This search goes through 11 crystals that contain zinc one at a time, calculating the effective electron mass with PBEsol in VASP, until one reaches 0.068 mₑ within 0.010 mₑ. Earlier calculations give the following values of band gap for the candidates.

```json
[
  {"candidate": "Zn2Al2O5", "structure": "P6_3/mmc", "band gap (eV)": 2.05},
  {"candidate": "MgZn3C4N8", "structure": "R-3m", "band gap (eV)": 1.90},
  {"candidate": "MgZn2GaInO6", "structure": "Pm", "band gap (eV)": 0.89},
  {"candidate": "CaTi2ZnO6", "structure": "P4/mmm", "band gap (eV)": 0.90},
  {"candidate": "ZnIn2Se4", "structure": "I-42m", "band gap (eV)": 0.80},
  {"candidate": "ZnSe", "structure": "P6_422", "band gap (eV)": 0.63},
  {"candidate": "Mg3ZnTe4", "structure": "Cm", "band gap (eV)": 1.63},
  {"candidate": "CaZnO2", "structure": "P-6m2", "band gap (eV)": 0.76},
  {"candidate": "MgZnCd2Se4", "structure": "Imm2", "band gap (eV)": 0.96},
  {"candidate": "Mg2Zn5O7", "structure": "Cm", "band gap (eV)": 1.24},
  {"candidate": "ZnAlGaSe4", "structure": "I-4", "band gap (eV)": 1.89}
]
```

Among crystals that contain zinc, a larger band gap has mostly gone with a larger effective electron mass in earlier results. The search uses this as a guide.

The calculation for MgZnCd2Se4, the first candidate, gives 0.092 mₑ. Since that is too high, MgZn2GaInO6 is run next for its smaller band gap (0.89 eV). It gives 0.196 mₑ. With MgZn2GaInO6 the value moved away from the target rather than towards it, which shows that band gap is not the whole story. The search continues. Since that is too high, ZnSe is run next for its smaller band gap (0.63 eV). It gives 0.068 mₑ. That is the one. Three runs in all.